This entry tracks a search for the biaxial strain in the (001) plane that brings the mean nearest-neighbour distance of ZnCd3Te4 (Cm) to 2.7366 Å, within 0.0020 Å, using PET-OMAD-S calculations in UPET. Calculations are available only at the following settings: -3, -1.5, 0, +1.5 and +3 %.

A first calculation at 0 % yields 2.7250 Å.

The value so far is too low. Since stretching a crystal usually moves its atoms apart, the next setting to try is +1.5 %, which gives 2.7361 Å.

That is close enough to the target of 2.7366 Å, and the search ends.